At what biaxial strain in the (001) plane is the density of SiGeSnN4 (Pm) equal to 4.97 g/cm³, within 0.01 g/cm³? PBE calculations in VASP 6.6.1 give the answer. Runs are possible only at the following settings: -2, -1, 0, +1 and +2 %.

At 0 % the result is 4.91 g/cm³. The current value is too low. It is known that stretching a crystal usually lowers its density. This points to -2 %, and the run there gives 5.03 g/cm³. A straight line through the last two runs reaches the target at about -1.0 %. The nearest available setting is -1 %, which gives 4.97 g/cm³. The result lies within the tolerance, so no further run is needed.